## Tuning the volume per atom of Pd4Mo (I4/m) by biaxial strain in the (001) plane

For Pd4Mo (I4/m), the biaxial strain in the (001) plane is sought at which the volume per atom equals 14.61 Å³ within a tolerance of 0.02 Å³. The volume per atom is calculated with PBEsol using VASP. Calculations are available only at 0, +1, +2 and +3 %.

Starting at +3 %, the calculation gives 14.82 Å³.
Stretching a crystal usually gives it more volume, as is known. As the value so far is too high, the search continues with +1 %, which produces 14.61 Å³.
This lies within the tolerance, and no further runs are required.